To find a crystal among 12 crystals that contain niobium whose Debye temperature equals 608.9 K within 20.0 K, we calculated the Debye temperature candidate by candidate using MACE-MPA-0 in MACE. As a guide to the search, the table below lists the mean atomic mass of each candidate, which is already known.

<table>
<tr><th>candidate</th><th>structure</th><th>mean atomic mass (u)</th></tr>
<tr><td>Nb8Sn</td><td>I4/mmm</td><td>95.8</td></tr>
<tr><td>Ta3NbRh12</td><td>Im-3m</td><td>116.9</td></tr>
<tr><td>NbVC2</td><td>P4/mmm</td><td>42.0</td></tr>
<tr><td>Ta3Nb2VN3</td><td>Cm</td><td>91.3</td></tr>
<tr><td>NbCoAgRh</td><td>Pmmm</td><td>90.7</td></tr>
<tr><td>Zr3NbW2N6</td><td>Cm</td><td>68.2</td></tr>
<tr><td>Nb3Ni4WSi4</td><td>Pm</td><td>67.5</td></tr>
<tr><td>TiNbMoSi6</td><td>P2</td><td>45.0</td></tr>
<tr><td>ZrHf2NbO8</td><td>P-42m</td><td>55.8</td></tr>
<tr><td>Y2TaNbO8</td><td>P2</td><td>48.3</td></tr>
<tr><td>Ba2NbFeO6</td><td>P4/mmm</td><td>51.9</td></tr>
<tr><td>NbN</td><td>rock salt</td><td>53.5</td></tr>
</table>

Earlier results for crystals that contain niobium link a higher mean atomic mass to a lower Debye temperature in most cases, and this tendency served as a guide in choosing among them. The initial calculation, for NbN, gives 426.6 K. The value falls short of the target, and we therefore selected TiNbMoSi6, whose mean atomic mass of 45.0 u is lower. Its calculation gives 713.9 K. A straight line through the last two results puts the target at a mean atomic mass of about 48.1 u. Of those left, Y2TaNbO8 comes nearest (48.3 u), and it gives 445.4 K. The search does not yield a crystal with the desired properties. On the basis of the results already in hand and the rule that directed the choice of candidates, such a crystal would have a mean atomic mass from 45.0 u to 48.3 u, but none of the untried candidates lies in this range. The nearest approach to it came from TiNbMoSi6, with 713.9 K.